Searching crystals that contain indium for a target minimum optical phonon frequency

Using MACE-MPA-0+D3(BJ) in MACE, we work through 9 crystals that contain indium, one at a time, in search of a minimum optical phonon frequency of 83.61 cm⁻¹ within 3.00 cm⁻¹.

Each candidate comes with a known mean atomic mass, collected in the table below.

| candidate | mean atomic mass (u) |
|---|---|
| InPO4 (I4_1/amd) | 34.96 |
| ScGaIn2Sb4 (P3m1) | 103.92 |
| LaInTe3 (P3m1) | 127.31 |
| In7As2P3N2 (Cm) | 76.75 |
| Y2AlInN4 (R3m) | 46.96 |
| In4Sb3P (P-43m) | 106.94 |
| In2TeSe (P6_3mc) | 109.05 |
| GaInO3 (P6_3/mmc) | 46.51 |
| In4Te2SeS (Pm) | 103.19 |

Earlier results establish a rule that holds for crystals that contain indium: as the mean atomic mass rises, the minimum optical phonon frequency mostly falls. This rule steers the search. The search starts at In4Sb3P, whose minimum optical phonon frequency is 38.73 cm⁻¹. We continue with Y2AlInN4, whose mean atomic mass is lower at 46.96 u, because the last result is too low. This yields 83.60 cm⁻¹. This crystal meets the target of 83.61 cm⁻¹, and the search stops.